### Exercise: the biaxial strain in the (001) plane that gives AlRu (CsCl type) a chosen Fermi velocity

Problem: for AlRu (CsCl type), which biaxial strain in the (001) plane brings the Fermi velocity to 5.49 ×10⁵ m/s within 0.01 ×10⁵ m/s? Each trial is an LDA calculation in FLEUR. The geometries come from an earlier relaxation with another method, r2SCAN. The available settings are limited to -2.4, -1.2, 0, +1.2 and +2.4 %.

A first run at 0 % yields 5.64 ×10⁵ m/s. The value is above the target, but one point gives no direction. A second run at +2.4 % gives 5.50 ×10⁵ m/s. This is within the tolerance, and the search stops here, after two runs.